## A target minimum optical phonon frequency among crystals of space group R3 that contain oxygen

The aim is to find which of 12 crystals of space group R3 that contain oxygen has a minimum optical phonon frequency of 111.17 cm⁻¹, within 2.00 cm⁻¹. The minimum optical phonon frequency is calculated for one candidate at a time with PBE in VASP 6.6.1. Each candidate's mean atomic mass is known in advance and is given in the following table.

\begin{tabular}{lr}
\hline
candidate & mean atomic mass (u) \\
\hline
LuAl2GaO6 & 39.47 \\
Li2ZrMoO6 & 29.70 \\
Ni2PtTeO6 & 53.61 \\
ScGa2BiO6 & 48.94 \\
Fe2SnPbO6 & 53.36 \\
Li2TiWO6 & 34.16 \\
Al3BiO6 & 38.59 \\
MgCdSn2O6 & 47.01 \\
ZnCdSn2O6 & 51.12 \\
BaHfFe2O6 & 52.35 \\
GaIn3O6 & 51.02 \\
Sc2AlInO6 & 32.77 \\
\hline
\end{tabular}

Earlier results for crystals of space group R3 that contain oxygen show that those with a higher mean atomic mass mostly have a lower minimum optical phonon frequency. This was used to guide the choice of the next candidate. For the first candidate, Sc2AlInO6, the result is 157.88 cm⁻¹. Because this is too high, we move to a higher mean atomic mass and calculate BaHfFe2O6, whose mean atomic mass is 52.35 u. This gives 111.28 cm⁻¹. The result matches the target of 111.17 cm⁻¹ within the tolerance, so this crystal is the one sought.